# Search for a target effective electron mass among crystals of space group P3m1

Among 10 crystals of space group P3m1, we searched for one with an effective electron mass of 0.084 mₑ to within 0.020 mₑ. Each candidate was calculated in turn with PBE as implemented in FLEUR. All structures were first relaxed with PBEsol, a method other than the one used here.

Previous calculations give the band gap of all candidates. They are summarised in the table that follows.

| candidate | band gap (eV) |
|---|---|
| Al3AsP2 | 1.34 |
| SrAlGeH | 0.59 |
| ZnCdSe2 | 0.78 |
| ScAlInN3 | 1.70 |
| MgCdHgSe3 | 0.31 |
| ZnCd2Te2Se | 0.45 |
| Y3Sc2GaN6 | 0.32 |
| MgZnPI | 0.91 |
| ScAlB2N4 | 1.97 |
| Al3As2P | 1.38 |

In earlier results for crystals of space group P3m1, crystals whose band gap is larger mostly have a larger effective electron mass. We rely on this trend when selecting candidates.

We started with MgZnPI, which gave 0.200 mₑ. The value was too high. The next candidate, ZnCdSe2, has a smaller band gap of 0.78 eV, and it gave 0.081 mₑ. It is therefore the crystal that was looked for. The search required two runs.